Identification of a crystal with a target Fermi velocity among crystals of two elements

Among 9 crystals of two elements, one is to be found whose Fermi velocity equals 4.903 ×10⁵ m/s within a tolerance of 0.300 ×10⁵ m/s. The candidates are calculated one after another, with AM05 in VASP. All structures used here had been relaxed beforehand, with r2SCAN. Values of mean atomic mass, already available for all candidates, are listed here.

```
candidate    structure  mean atomic mass (u)
GeC            WC type                  42.3
CuF             I4/mmm                  41.3
NbNi3           I4/mmm                  67.2
NbMo              Cmmm                  94.4
CuAg              P3m1                  85.7
CuF        zinc blende                  41.3
TaNb              Cmmm                 136.9
NaSb         rock salt                  72.4
Cu3Ir             Cmmm                  95.7
```

Earlier results for crystals of two elements show that those with a higher mean atomic mass mostly have a higher Fermi velocity. This is used to guide the choice of the next candidate.

The first candidate is CuF (I4/mmm), and its Fermi velocity is found to be 1.842 ×10⁵ m/s. This is too low, so a crystal with a higher mean atomic mass is taken next: NaSb, whose mean atomic mass is 72.4 u. It gives 5.047 ×10⁵ m/s. The crystal sought has thus been found, after two runs.